### Finding the share of Br replaced by I that gives MgSnBr6 (single layer) a target band gap

The question is which share of Br replaced by I gives MgSnBr6 (single layer) a band gap of 2.072 eV, within 0.050 eV. Runs at several settings with PBE in VASP answer it. For reference, the available settings are 0, 16.7, 66.7, 83.3 and 100 %, and no others.

At 83.3 %, the first calculation yields 1.063 eV. That lies too low. To see how the value responds, a second run follows at 16.7 %, giving 1.653 eV. Since the change was in the right direction but too small, we continue to 0 %, which yields 2.078 eV. With this, the target of 2.072 eV is reached within the tolerance, and no further runs are needed.

For reference, the runs above are collected below in the order they were made.

```
share replaced (%)  band gap (eV)
83.3                        1.063
16.7                        1.653
0                           2.078
```